For SiGe (Pmma), the question is which strain along [001] under uniaxial stress yields a minimum direct gap of 1.07 eV within 0.01 eV. Calculations with HSE06, carried out in VASP 6.6.1, provide the answer. Structural relaxation had been carried out beforehand with PBEsol, and these structures were used without change. Calculations are available only at the following settings: -2.4, -1.6, -0.8 and 0 %.

The first run, at −0.8 %, gives 1.15 eV.

This is too high, and a single run does not show which way to go, so a second run is made at −2.4 %. It gives 0.97 eV.

Fitting a straight line to the last two results gives an estimate of about −1.51 %. The nearest available choice is −1.6 %, where the calculation returns 1.07 eV.

That result is close enough to the target, so no further runs are needed. In total the search took three runs.